Let's find which biaxial strain in the (010) plane brings the density of Zn4S3O (Cm) to 4.61 g/cm³, within 0.01 g/cm³. The calculations use PBEsol in GPAW. The set of possible runs is limited to -2.4, -1.2, 0, +1.2 and +2.4 %.

At +1.2 %, the first calculation comes out at 4.46 g/cm³. The current value is too low. It is known that stretching a crystal usually lowers its density. Following that, the next setting is 0 %, with a result of 4.52 g/cm³.

We moved in the right direction but fell short, so the next run is further on, at -1.2 %, giving 4.57 g/cm³. Using a straight line through the two latest runs, we'd expect the target at about -2.2 %. We run the nearest setting, -2.4 %, and get 4.63 g/cm³. Here we run out of settings. The target, 4.61 g/cm³, falls between the results for -2.4 % and -1.2 %, which sit next to each other in the list, yet both miss the tolerance. The nearest is -2.4 % with 4.63 g/cm³, and a linear estimate between them puts the target at roughly -2.0 %.